Search for a prescribed band gap among crystals that contain gallium

Among 13 crystals that contain gallium, we seek one with a band gap of 0.995 eV ± 0.100 eV, computing candidates in turn with r2SCAN+rVV10 using VASP. The calculations use structures previously relaxed with PBEsol.

Known values of mean atomic mass for all candidates are given below.

| candidate | structure | mean atomic mass (u) |
|---|---|---|
| AlGaIn2O6 | P-6m2 | 42.2 |
| Li2Ga2TeSe3 | Fmm2 | 64.7 |
| MgAlGa3CdO8 | R3m | 35.8 |
| Sr2TaGaO6 | I4/m | 52.2 |
| GaIn2FeTe6 | P-6m2 | 112.1 |
| Al3GaAsN3 | Amm2 | 33.5 |
| Ga3AlN4 | P3m1 | 36.5 |
| YGaCu2S4 | I-4 | 51.7 |
| GaAgTe2 | I-42d | 108.2 |
| Ba2TaGaN4 | P4mm | 72.7 |
| GaInP2 | P3m1 | 61.6 |
| Al5GaAs6 | Pmm2 | 54.5 |
| Ga2CuIr | Heusler | 98.8 |

Earlier results for crystals that contain gallium show that a higher mean atomic mass mostly goes with a smaller band gap, which guides the choice.

For Ga2CuIr, the first candidate, the band gap is 0.000 eV. This is too low, so a crystal with a lower mean atomic mass follows: Ba2TaGaN4 (72.7 u), giving 1.064 eV. This crystal fulfils the requirement, and the search is complete after two runs.